## Search among crystals that contain yttrium for a target effective hole mass

Among 14 crystals that contain yttrium, one with an effective hole mass of 1.04 mₑ, within 0.07 mₑ, is sought. The effective hole mass is calculated for one candidate after another with PBE in VASP. Values of the band gap, obtained in earlier calculations, are given for each candidate in the following table.

| candidate | structure | band gap (eV) |
|---|---|---|
| Na3SrYSe4 | P-43m | 2.394 |
| KYHf2O6 | P4/mmm | 3.077 |
| Y12SiO20 | I23 | 3.165 |
| Y3Sc2Al6InN12 | P31m | 1.972 |
| YScAlN3 | Pm | 0.666 |
| Y2In3BP6 | Cm | 0.299 |
| Y3Sc2InN6 | Cm | 0.666 |
| YAlO3 | cubic perovskite | 2.848 |
| YSc3Al2N6 | Pmm2 | 0.528 |
| YScGaN3 | Pm | 1.069 |
| YGaPbO4 | I4mm | 1.595 |
| Y3Sc4GaN8 | Pm | 0.377 |
| Y5GaN6 | P-6m2 | 0.883 |
| Y3AlGa3InN8 | Pm | 1.052 |

For crystals that contain yttrium, a larger band gap has mostly been found together with a larger effective hole mass. The next candidate is chosen on this basis.

1. YScAlN3 is calculated first and yields 0.76 mₑ.
2. Too low a value is obtained, so the search moves to a larger band gap. For YScGaN3, with 1.069 eV, the result is 0.59 mₑ.
3. Against the rule of thumb, the result for YScGaN3 lies further from the target, so other factors besides the band gap must play a role. The search continues. As the value is too low, YGaPbO4 is calculated next, its band gap being larger at 1.595 eV. The result is 0.49 mₑ.
4. Contrary to the rule of thumb, YGaPbO4 gives a value further from the target, which shows that the band gap is not the only factor. The search goes on. As the value is too low, Na3SrYSe4 is calculated next, its band gap being larger at 2.394 eV. The result is 1.24 mₑ.
5. The last two results, joined by a straight line, suggest a band gap of about 2.181 eV. Among those left, Y3Sc2Al6InN12 (1.972 eV) is closest, and it gives 1.08 mₑ.

With this result, the search is concluded. This crystal meets the target.